**Biaxial strain in the (0001) plane as a means to set the minimum direct gap of AlN (wurtzite)**

At which biaxial strain in the (0001) plane does the minimum direct gap of AlN (wurtzite) reach 3.77 eV, within 0.02 eV? We answer this with PBEsol calculations in Quantum ESPRESSO 7.5. Calculations are available only at -0.75, 0, +0.75 and +1.5 %.

At 0 %, the result is 4.08 eV. This is too high, and one run does not show the direction, so a second run follows at +0.75 %. It gives 3.92 eV. A linear estimate from the last two runs points to about +1.45 %. We run the nearest setting, +1.5 %, and obtain 3.77 eV. With this result within tolerance, the search for 3.77 eV ends.

The complete sequence of runs is given in the following table.

| strain (%) | minimum direct gap (eV) |
|---|---|
| 0 | 4.08 |
| 0.75 | 3.92 |
| 1.5 | 3.77 |